# Search for the biaxial strain in the (001) plane that gives Pt (fcc) a target in-plane stress

At which biaxial strain in the (001) plane does Pt (fcc) have an in-plane stress of 3.375 GPa? A deviation of up to 0.500 GPa is accepted. The search uses PBE calculations run in SIESTA 5.4.2. Calculations can be performed at -3, -1.5, +1.5 and +3 % and at no other setting.

The search starts at +1.5 %. The result is 2.022 GPa.
The last result was too low. It follows from physics that more stretching needs more tensile stress. The search accordingly proceeds to +3 %. The run gives 3.225 GPa.
This value is within the tolerance around the target of 3.375 GPa. The search is complete after two runs.